At what biaxial strain in the (0001) plane does CdPbSeS (R3m) reach a minimum direct gap of 1.267 eV, within 0.020 eV? I worked it out with LDA (VWN) calculations in FLEUR. For the structures I used r2SCAN+rVV10 relaxations done in advance, with a different method from the one used here. I can only run the calculations at -1.5, 0, +1.5 and +3 %, so the answer has to come from one of those settings.

At 0 % the first calculation gives 1.159 eV. That is too low, and one run doesn't tell me which way to go, so I made a second run at -1.5 %. It gives 1.277 eV. This is close enough to 1.267 eV, so no further runs were needed.